Which of 15 crystals of space group P6/mmm has a maximum zone-centre phonon frequency without LO shift of 480.9 cm⁻¹, to within 30.0 cm⁻¹? Candidates are calculated one after another with r2SCAN in VASP 6.6.1. The mean nearest-neighbour distance of each candidate is known from earlier calculations and is listed below.

```
candidate  mean nearest-neighbour distance (Å)
ThAl2                                     2.79
VGa2                                      2.55
WS3                                       2.34
PtPb                                      2.90
RbIn3Se2                                  3.17
ThAu2                                     2.92
ZrB2                                      2.07
CdN2                                      1.69
BaGa2                                     2.90
KAs4BrO6                                  2.07
SnSb                                      3.08
TaB2                                      2.00
PrHg2                                     3.06
VAl2                                      2.56
KAs4IO6                                   2.08
```

In earlier results for crystals of space group P6/mmm, those with a larger mean nearest-neighbour distance have, for the most part, a lower maximum zone-centre phonon frequency without LO shift. The selection of candidates takes this into account.

1. For the first candidate, RbIn3Se2, the calculation yields 141.4 cm⁻¹.
2. Too low. The search turns to PtPb, whose mean nearest-neighbour distance of 2.90 Å is smaller, and finds 153.0 cm⁻¹.
3. With the value too low, VAl2 is chosen next for its smaller mean nearest-neighbour distance of 2.56 Å. The calculation returns 414.0 cm⁻¹.
4. The straight line defined by the last two results meets the target at a mean nearest-neighbour distance of approximately 2.47 Å. The next calculation is therefore for VGa2, whose mean nearest-neighbour distance of 2.55 Å is the closest available, and it gives 224.8 cm⁻¹.
5. For VGa2 the value moved in the wrong direction. This indicates that the mean nearest-neighbour distance does not fully determine the result, and the search goes on. With the value too low, KAs4IO6 is chosen next for its smaller mean nearest-neighbour distance of 2.08 Å. The calculation returns 794.9 cm⁻¹.
6. From the last two results, a linear estimate suggests a mean nearest-neighbour distance of about 2.34 Å. The nearest candidate still available is WS3, with a mean nearest-neighbour distance of 2.34 Å. It returns 461.0 cm⁻¹.

The deviation from the target is within the tolerance, which identifies this crystal as the one sought.